**Setting the volume per atom of Mg2ZnO3 (I4/mmm) by biaxial strain in the (100) plane**

The aim here is to find the biaxial strain in the (100) plane at which Mg2ZnO3 (I4/mmm) has a volume per atom of 9.85 Å³, give or take 0.01 Å³. Each run uses MACE-MPA-0 in MACE. Runs can be done only at -1, -0.5, 0, +0.5 and +1 %, and at no other settings.

Run one is at -1 % and comes out at 9.71 Å³. So far the result is too low, and stretching a crystal usually gives it more volume. That points to 0 %, and the run there gives 9.85 Å³. That is within tolerance of the target, so the search stops here after two runs.